## Finding the strain along [010] under uniaxial stress that gives Ga3InAs3P (Pm) the volume per atom I want

To find the strain along [010] under uniaxial stress at which Ga3InAs3P (Pm) has a volume per atom of 23.471 Å³ (within 0.010 Å³), I ran a series of MACE-MPA-0+D3(BJ) calculations with MACE. We can run the calculation at -2.25, -1.5, -0.75 and 0 % and at no other setting.

The first run, at 0 %, gives 23.617 Å³. The value so far is too high, and since stretching a crystal usually gives it more volume, the next setting to try is -1.5 %, which gives 23.473 Å³. This is close enough to the target of 23.471 Å³, and the search ends after two runs.